### Dependence of the volume per atom of Ge3SnSe2S2 (Pm) on biaxial strain in the (001) plane

For Ge3SnSe2S2 (Pm), the biaxial strain in the (001) plane is varied until the volume per atom is within 0.04 Å³ of 24.81 Å³. All runs use rVV10 in the unnamed code. The permitted settings are 0, +0.8, +1.6 and +2.4 %. No other values can be requested.

The first run, at +1.6 %, gives 25.09 Å³. The current value is too high. Since stretching a crystal usually gives it more volume, the next setting is 0 %, which gives 24.50 Å³. Fitting a straight line to the last two results puts the target near +0.84 %. The run at +0.8 %, the closest available setting, gives 24.79 Å³. That lies within the tolerance, so no further runs are made.